**Finding the biaxial strain in the (0001) plane at which Ga3InN4 (P3m1) reaches a target volume per atom**

We want the biaxial strain in the (0001) plane at which Ga3InN4 (P3m1) has a volume per atom of 13.009 Å³. A tolerance of 0.010 Å³ is allowed. The runs use PBE in ABINIT. The available settings are -0.5, 0, +0.5 and +1 %. No other values can be run.

The search begins at 0 %, where the value is 12.813 Å³. The current result is too low. We know that stretching a crystal usually gives it more volume. So we move to +0.5 %. The result there is 12.909 Å³. From the last two runs, a linear estimate gives about +1.02 %. The closest setting we can use is +1 %. This gives 13.005 Å³. Close enough. The search stops after three runs.

All runs so far are collected in the table below, in order.

```
strain (%)  volume per atom (Å³)
0                         12.813
0.5                       12.909
1                         13.005
```